Which of 10 bismuth-doped crystals has a substitution energy of 1.598 eV, to within 0.100 eV? The substitution energy is obtained candidate by candidate from PBEsol calculations in the unnamed code. Values of distance to the site's neighbours for the candidates, obtained in earlier calculations, are collected in the table below.

```
candidate    crystal structure                      defect  mean distance to neighbours (Å)
Ga5As3P2                   R3m  Bi-doped, cell of 40 atoms                            2.606
Si4Ge3SnC2                  Cm  Bi-doped, cell of 30 atoms                            2.615
Ru4Si3Ge                    R3  Bi-doped, cell of 32 atoms                            2.850
ThGeSe                  I4/mmm  Bi-doped, cell of 30 atoms                            3.083
Al3In4Sb7                   Cm  Bi-doped, cell of 42 atoms                            2.857
TiZnO3                     R3c  Bi-doped, cell of 40 atoms                            2.143
Al2Ga4SbAs5                 Pm  Bi-doped, cell of 48 atoms                            2.654
Cu2SiS3                     Cc  Bi-doped, cell of 36 atoms                            2.636
Hf2SiC                  Pmn2_1  Bi-doped, cell of 32 atoms                            2.961
Ir5Sn7                    I4mm  Bi-doped, cell of 36 atoms                            2.760
```

Earlier results for bismuth-doped crystals show that those with a larger distance to the site's neighbours mostly have a lower substitution energy. This trend guides the choice of candidates. Bi-doped Al2Ga4SbAs5 is taken first and gives 0.627 eV. This is too low, so a crystal with a smaller distance to the site's neighbours is taken next: Bi-doped Si4Ge3SnC2, whose distance to the site's neighbours is 2.615 Å. It gives 1.554 eV. This crystal thus meets the target of 1.598 eV within the tolerance and ends the search after two runs.